Screening crystals that contain mercury for a specified effective electron mass

Find, among 10 crystals that contain mercury, one with an effective electron mass of 0.05 mₑ within 0.01 mₑ. Each candidate is calculated in turn with r2SCAN in VASP 6.6.1.

Start from minimum direct gap, known for each candidate from earlier calculations.

| candidate | structure | minimum direct gap (eV) |
|---|---|---|
| MgHgS2 | R-3m | 2.329 |
| Zn2CdHgTe2Se2 | Cmm2 | 0.568 |
| CdHg5S6 | P1 | 1.632 |
| Be2Hg2SeS3 | P3m1 | 0.784 |
| Cd7HgSe8 | P3m1 | 0.633 |
| Ga2HgS4 | I-4 | 2.053 |
| Zn2CdHg2S5 | Imm2 | 0.994 |
| Zn2BeHg3Te6 | Cm | 0.520 |
| HgPb5S6 | P-6m2 | 1.526 |
| MgCdHgTe3 | P3m1 | 0.677 |

Earlier results for crystals that contain mercury show minimum direct gap and effective electron mass mostly rising together: a larger minimum direct gap, a larger effective electron mass. The next candidate is chosen accordingly.

Candidate 1 is MgHgS2, which gives 0.29 mₑ. Too high, so the next pick has a smaller minimum direct gap: Zn2CdHg2S5, 0.994 eV, giving 0.12 mₑ. Since the value is too high, MgCdHgTe3 follows, its minimum direct gap being smaller at 0.677 eV. It yields 0.07 mₑ. A linear estimate places the target at about 0.550 eV in minimum direct gap. Of the remaining crystals, Zn2CdHgTe2Se2 (0.568 eV) is nearest. Result: 0.07 mₑ. This is too high, so a crystal with a smaller minimum direct gap comes next: Zn2BeHg3Te6, with a minimum direct gap of 0.520 eV. It gives 0.05 mₑ. This is the one looked for. It agrees with 0.05 mₑ within the tolerance.